The target is a volume per atom of 27.82 Å³ for ZnTe (P6_3mc), within 0.01 Å³, and the setting to be found is the strain along [0001] under uniaxial stress. All runs use LDA in SIESTA 5.4.2. The available settings are limited to -1, -0.5, 0, +0.5 and +1 %, and no runs are possible between or beyond them.

The first run, at 0 %, gives 27.96 Å³.

With the result too high, the choice of the next setting follows from the fact that stretching a crystal usually gives it more volume. Running -1 % gives 27.82 Å³. This meets the target: at -1 %, the value is 27.82 Å³. In total, two runs were needed.